For CoSi2 (fluorite), we want the share of Si replaced by Ge at which its Poisson's ratio equals 0.3367 within 0.0008. Runs with PET-OMat-S in UPET 0.3.1 settle this. The settings available for the runs were 0, 25, 50, 75 and 100 %, and no others.

Our first run is at 75 %, and it comes out at 0.3383. That is too high, and one run does not tell us which way to go, so a second run follows at 50 %. It gives 0.3364. The result is within the tolerance, so the search is complete after two runs in total.